## Screening of films that contain rhodium by density of states near the Fermi level

A density of states near the Fermi level of 1.15 states/eV per atom, within 0.06 states/eV per atom, was sought among 12 films that contain rhodium by calculating one candidate at a time with PBE in VASP 6.6.1.

For each candidate, the mean nearest-neighbour distance is known from previous calculations and is shown in the table below.

\begin{tabular}{lrrr}
\hline
candidate & crystal structure & film & mean nearest-neighbour distance (Å) \\
\hline
RhRu(0001) & – & 9 Å, Rh at the surface & 2.6313 \\
Al2NiRh(110) & P4/mmm & 4.2 Å & 2.5019 \\
Al2PtRh(110) & P4/mmm & 6.6 Å & 2.5772 \\
RhO2(001) & rutile & 4.7 Å & 1.8978 \\
Co2Rh(11-20) & CdI2 type & 5.2 Å & 2.4198 \\
Pt2Rh(0001) & CdI2 type & 13.6 Å & 2.7402 \\
Rh2Ru3(111) & – & 11 Å, Rh at the surface & 2.6564 \\
CuRh(11-20) & WC type & 6.7 Å & 2.5489 \\
Al3Rh(110) & P4/mmm & 10.1 Å & 2.6286 \\
Pd2Rh(100) & C2/m & 13.5 Å & 2.7061 \\
RhRu2(0001) & CdI2 type & 13.2 Å & 2.6472 \\
Al2CoRh(110) & P4/mmm & 6.2 Å & 2.4872 \\
\hline
\end{tabular}

The selection was guided by earlier results for films that contain rhodium, in which a larger mean nearest-neighbour distance is mostly accompanied by a higher density of states near the Fermi level. The calculation for Pd2Rh(100), taken first, gave 2.31 states/eV per atom. This result is too high, so a candidate with a smaller mean nearest-neighbour distance was taken next: Co2Rh(11-20), with a mean nearest-neighbour distance of 2.4198 Å. It gave 1.17 states/eV per atom. With this, the sought crystal was found after two runs in total.